Lattice parameter a of Ba2HfTiO6 (P4/mmm) as a function of pressure

At which pressure does the lattice parameter a of Ba2HfTiO6 (P4/mmm) reach 5.677 Å, within 0.006 Å? Calculations with PBEsol in Quantum ESPRESSO 7.5 are used to find out. The available settings are limited to 0, 3, 6 and 12 GPa.

The first run, at 0 GPa, gives 5.741 Å.

The value so far is too high. Since pressure usually shortens the lattice parameters, the next run uses 6 GPa, which gives 5.681 Å. This result is within tolerance, and the search is done.